Using PBE in VASP 6.6.1, we calculate the band gap of 12 crystals that contain indium one at a time until one comes to 1.39 eV, within 0.09 eV. The geometries used here come from an earlier relaxation with PBEsol.

The candidates and their known mean atomic masses are as follows.

| candidate | mean atomic mass (u) |
|---|---|
| Al3In2As5 (Imm2) | 68.5 |
| InSn (CsCl type) | 116.8 |
| Y2Sc4GaInN8 (Fmm2) | 40.9 |
| Al2GaInO6 (Cm) | 33.5 |
| GaIn2SbP2 (P3m1) | 80.5 |
| AlInSe3 (R-3) | 75.7 |
| InAuPd3 (Cm) | 126.2 |
| In3Sn (Cm) | 115.8 |
| Lu2GaInO6 (P-6m2) | 63.0 |
| LaIn2BiO6 (R32) | 67.4 |
| Sc3In2N5 (C2/m) | 43.5 |
| Al2Ga3InN6 (P31m) | 38.5 |

Among crystals that contain indium, a higher mean atomic mass has mostly gone together with a smaller band gap in earlier results, and we use this to choose. We calculate Al3In2As5 first and obtain 0.78 eV. The value is below the target, so we turn to a crystal with a lower mean atomic mass. For Sc3In2N5, at 43.5 u, the result is 1.42 eV. This result is within the tolerance of the target value, so the search stops, having needed two runs.